# Matching a target mean nearest-neighbour distance within crystals of three elements

I search 13 crystals of three elements for a mean nearest-neighbour distance of 2.603 Å, within 0.030 Å, calculating each candidate in turn with MACE-MPA-0 in MACE 0.3.16.

The table below lists the mean atomic mass of each candidate, which is already known.

| candidate | mean atomic mass (u) |
|---|---|
| La5ScO9 (R3) | 58.9 |
| La2Se2O (P2_1/c) | 90.4 |
| Co3Cu2Ru (P3m1) | 67.5 |
| Fe3NiN (Pm-3m) | 48.0 |
| GdRu2Si2 (I4/mmm) | 83.1 |
| ZrTiO4 (R-3m) | 33.8 |
| GaIn2N3 (P-3m1) | 56.9 |
| Be3CdO4 (Amm2) | 25.4 |
| LuTaO4 (Cmmm) | 70.0 |
| VAlCo2 (Heusler) | 48.9 |
| CrAlB3 (Cm) | 22.3 |
| Na3SbO3 (I-43m) | 34.1 |
| ZnGeO3 (Ibam) | 37.2 |

Among crystals of three elements, a higher mean atomic mass has mostly gone with a larger mean nearest-neighbour distance in earlier results, and this guides my choice. I start with LuTaO4, which gives 2.026 Å. Below the target. A crystal with a higher mean atomic mass comes next, La2Se2O with 90.4 u, giving 2.656 Å. A linear estimate from the last two results gives a mean atomic mass of roughly 88.7 u. The closest remaining candidate is GdRu2Si2 (83.1 u), which yields 2.551 Å. No untried candidate has a mean atomic mass in the window from 83.1 u to 90.4 u, which is where the results and the search rule point. I therefore end the search after three runs. The nearest value came from GdRu2Si2: 2.551 Å.